The task was to find the strain along [1-100] under uniaxial stress that brought the volume per atom of TaSn4S10 (P-3m1) to 22.72 Å³, within 0.02 Å³. Each run was an rVV10 calculation done in the unnamed code. We could only run calculations at -1.6, -0.8, 0, +0.8 and +1.6 %, so we limited the search to these settings.

At 0 %, the first calculation gave 22.86 Å³. We were too high at this stage. Since stretching a crystal usually gives it more volume, we moved to −1.6 %, on the side that should correct this. That run gave 22.71 Å³. Since this was close enough to the target of 22.72 Å³, no further runs were needed. Interpolating between the runs, we estimated that exactly 22.72 Å³ would be reached at about −1.493 %.